We want to find the pressure at which SiO2 (I-42d) has a minimum optical phonon frequency of 129.7 cm⁻¹, give or take 4.0 cm⁻¹. The runs use PBE in Quantum ESPRESSO. Keep in mind that calculations can be run only at 0, 2.5, 5 and 7.5 GPa, so the answer has to be one of these settings.

Our starting point is 5 GPa, which gives 187.9 cm⁻¹. Since the result is too high and the direction is not yet known, a second run follows at 0 GPa, giving 129.0 cm⁻¹. The result lies within the tolerance, which completes the search after two runs. If we interpolate between the runs, the setting for exactly 129.7 cm⁻¹ comes out at about 0.06 GPa.